At which pressure does the lattice parameter c of Y2HfGeO7 (Cm) reach 5.7547 Å, within 0.0060 Å? r2SCAN calculations in the unnamed plane-wave code answer this. Only 0, 2.5, 5, 7.5 and 10 GPa are available as settings for the runs.

We begin with 10 GPa. The result is 5.7011 Å.

The current result is too low. We use the fact that pressure usually shortens the lattice parameters and choose 5 GPa as the next setting. This run gives 5.7567 Å. The result meets the target 5.7547 Å within the tolerance, and we stop here after two runs.